Finding the biaxial strain in the (110) plane that gives Ti2ZnCuSi4 (P-4m2) a set density

At which biaxial strain in the (110) plane does Ti2ZnCuSi4 (P-4m2) reach a density of 5.007 g/cm³, within 0.020 g/cm³? PBEsol calculations in VASP 6.6.1 answer this. Runs can be made at 0, +1.2, +2.4 and +3.6 % only.

First, at +3.6 %, the result is 4.861 g/cm³.

The value is too low. Since stretching a crystal usually lowers its density, the next setting is +2.4 %, which gives 4.956 g/cm³.

Drawing a straight line through the last two results gives roughly +1.8 %. The closest setting, +1.2 %, yields 5.053 g/cm³.

No setting meets the tolerance. +1.2 % and +2.4 % are neighbours whose results bracket 5.007 g/cm³, and the closer one is +1.2 % (5.053 g/cm³). Linear interpolation puts the target near +1.8 %.